### Matching a target minimum optical phonon frequency within a set of crystals of the WC type

Which of 13 crystals of the WC type has a minimum optical phonon frequency of 247.9 cm⁻¹, to within 10.0 cm⁻¹? To answer this, the minimum optical phonon frequency is calculated candidate by candidate with PBE, using Quantum ESPRESSO 7.5. The following table lists the mean nearest-neighbour distance of each candidate, as known from earlier calculations.

| candidate | mean nearest-neighbour distance (Å) |
|---|---|
| NbAs | 2.64 |
| MoP | 2.46 |
| WC | 2.21 |
| MoN | 2.19 |
| ZrHf | 3.16 |
| MoSb | 2.74 |
| TaAs | 2.63 |
| MoC | 2.20 |
| NbN | 2.23 |
| NbC | 2.28 |
| NbP | 2.55 |
| VN | 2.06 |
| WN | 2.20 |

In earlier results for crystals of the WC type, those with a larger mean nearest-neighbour distance have mostly shown a lower minimum optical phonon frequency, and the selection of candidates relies on this.

The calculation for MoP, the first candidate, yields 393.1 cm⁻¹.

To bring the value down toward the target, a crystal with a larger mean nearest-neighbour distance is chosen next: MoSb, at 2.74 Å, which gives 227.9 cm⁻¹.

From the last two results on a straight line, the target lies at about 2.71 Å in mean nearest-neighbour distance. The run on NbAs (2.64 Å) gives 250.5 cm⁻¹.

The crystal therefore matches the target within the tolerance and is the one the search was looking for.